### Which of the crystals that contain zinc has the required formation energy

Target: a formation energy of −1.322 eV/atom, within 0.060 eV/atom, among 8 crystals that contain zinc. Candidates were calculated one by one with MACE-MPA-0+D3(BJ) in MACE 0.3.16.

Earlier calculations give the mean nearest-neighbour distance of each candidate:

\begin{tabular}{lrr}
\hline
candidate & structure & mean nearest-neighbour distance (Å) \\
\hline
MgZn3O4 & R-3m & 2.134 \\
Mg5ZnHg2Te4S4 & P1 & 2.540 \\
MgZn4Te5 & R3m & 2.662 \\
ZnCdPbO4 & Pmma & 2.077 \\
Zn3In3AsP2Te3 & Cm & 2.485 \\
ZnBe3Te3S & R3m & 2.300 \\
Zn2Pb3SeS4 & R3m & 2.675 \\
Mg3ZnSi2O8 & P-3m1 & 1.778 \\
\hline
\end{tabular}

Earlier results for crystals that contain zinc suggest that the formation energy is mostly higher where the mean nearest-neighbour distance is larger, and the search uses this as a guide.

For ZnBe3Te3S, the first candidate, the formation energy is −0.437 eV/atom. That is too high, so next is a crystal with a smaller mean nearest-neighbour distance: ZnCdPbO4, at 2.077 Å. It gives −1.282 eV/atom. This meets the target of −1.322 eV/atom, so it is the crystal in question.